At what biaxial strain in the (0001) plane does the volume per atom of WMo3N4 (P3m1) come to 10.02 Å³, give or take 0.02 Å³? This search answers the question with PET-OMat-S calculations run in UPET 0.3.1. Runs are available at -1.6, -0.8, 0, +0.8 and +1.6 % and at no other settings.

We begin at 0 % and obtain 10.14 Å³.

The value obtained so far is too high. Since stretching a crystal usually gives it more volume, the next run uses −0.8 %, which gives 10.03 Å³.

That is within the tolerance, and the search stops here, after two runs in total.